A minimum direct gap of 0.9 eV, within 0.1 eV, is sought among 11 crystals that contain lead, calculating the candidates one by one with r2SCAN in GPAW 26.7.0.

The following table gives, for each candidate, the mean nearest-neighbour distance obtained in earlier calculations.

```
candidate         structure  mean nearest-neighbour distance (Å)
Na2PbO2                C2/c                               2.1995
HfTiPb2O6               R3m                               2.0577
Pb2TeSe                R-3m                               3.1397
HgPbSe2                P3m1                               2.7472
Cs2PbCl6              Fm-3m                               2.8060
CdPbTe2              I4/mcm                               3.0215
Ca3PbO                Pm-3m                               2.6231
PbZrO3                 Pnma                               2.1878
CaPbF6                Fm-3m                               2.0867
NaPbI3     cubic perovskite                               3.4200
SnPb4S5                Immm                               2.9517
```

Since earlier results for crystals that contain lead mostly pair a larger mean nearest-neighbour distance with a smaller minimum direct gap, the search is steered accordingly.

Starting with HfTiPb2O6, the result is 3.1 eV. Too high. Moving to a larger mean nearest-neighbour distance, the next candidate is Cs2PbCl6 (2.8060 Å), which gives 1.7 eV. A straight line through the two latest results suggests a mean nearest-neighbour distance near 3.2336 Å. The remaining crystal closest to it is Pb2TeSe (3.1397 Å), with a result of 0.8 eV. The result meets the target of 0.9 eV within the tolerance, so this is the crystal sought.